The task is to find a crystal among 14 crystals with the zinc-blende structure whose volume per atom is 12.421 Å³. A deviation of 0.700 Å³ is allowed. We calculate one candidate after another with PBE in GPAW 26.7.0.

Each candidate comes with a known mean atomic mass. Here are the values.

| candidate | mean atomic mass (u) |
|---|---|
| SnSe | 98.84 |
| AlP | 28.98 |
| NbC | 52.46 |
| BeTe | 68.31 |
| MgS | 28.18 |
| MgO | 20.15 |
| ZnO | 40.69 |
| HfN | 96.25 |
| ZnTe | 96.49 |
| SiGe | 50.36 |
| NbN | 53.46 |
| AlAs | 50.95 |
| CuI | 95.22 |
| NiAs | 66.81 |

We know something about crystals with the zinc-blende structure from earlier results. Their mean atomic mass and volume per atom mostly rise together. So a candidate with a higher mean atomic mass likely has a larger volume per atom.

We start with SnSe. The result is 38.695 Å³. The last result is too high. We therefore try MgO, whose mean atomic mass of 20.15 u is lower. This gives 12.279 Å³. This crystal meets the tolerance. The search ends after two runs.